The task is to find the thickness of a film with (001) faces at which TiNiSi (Pnma) has a surface energy of 2.57 J/m², within 0.02 J/m², using PBE in Quantum ESPRESSO. Calculations are available only at the following settings: 3.5, 7, 10.5 and 14.1 Å.

The first run, at 10.5 Å, gives 2.61 J/m². This is too high, and one run does not show which way to go. A second run at 7 Å gives 2.57 J/m². With this value inside the tolerance, the search is complete after two runs.